For TiPbBi2O6 (R3), the band gap should come to 1.95 eV, within 0.01 eV. Calculations with LDA in Quantum ESPRESSO determine the biaxial strain in the (0001) plane needed. The structures used here had first been relaxed with PBEsol. Calculations are available only at the following settings: -1, 0, +1 and +2 %.

At 0 %, the result is 2.03 eV. The value is above the target, but the direction is not yet known, so we try +1 %. This gives 1.96 eV. This lies within the tolerance of the target, so the search ends after two runs.